### Picking out one of the crystals of space group P3m1 that contain phosphorus by its longitudinal speed of sound

Target: a longitudinal speed of sound of 4.4 km/s, within 0.1 km/s, among 11 crystals of space group P3m1 that contain phosphorus. Each candidate is calculated separately with PET-MAD-S 1.6 in UPET 0.3.1.

For each candidate, the volume per atom from earlier calculations is as follows.

<table>
<tr><th>candidate</th><th>volume per atom (Å³)</th></tr>
<tr><td>GaIn2As2P</td><td>25.6</td></tr>
<tr><td>Al4SbAs2P</td><td>23.9</td></tr>
<tr><td>Al2In4Sb5P</td><td>31.4</td></tr>
<tr><td>In4SbAs2P</td><td>29.2</td></tr>
<tr><td>In3SbP2</td><td>28.6</td></tr>
<tr><td>In3P2N</td><td>22.1</td></tr>
<tr><td>HfTiPC</td><td>13.9</td></tr>
<tr><td>B4Sb2AsP</td><td>15.4</td></tr>
<tr><td>YZnAgP2</td><td>19.4</td></tr>
<tr><td>GaIn2P3</td><td>23.9</td></tr>
<tr><td>AlB5As2P4</td><td>13.6</td></tr>
</table>

Among crystals of space group P3m1 that contain phosphorus, a larger volume per atom has mostly gone with a lower longitudinal speed of sound in earlier results, so the search uses that as a guide.

First candidate: Al2In4Sb5P. Its longitudinal speed of sound comes out at 3.9 km/s. Too low. Going to a smaller volume per atom, I picked In3SbP2 (28.6 Å³), which gives 4.2 km/s. A linear estimate from the two most recent results suggests a volume per atom of approximately 26.7 Å³. The nearest remaining candidate is GaIn2As2P, with 25.6 Å³, which yields 4.4 km/s. This crystal fits the target of 4.4 km/s. The search ends here.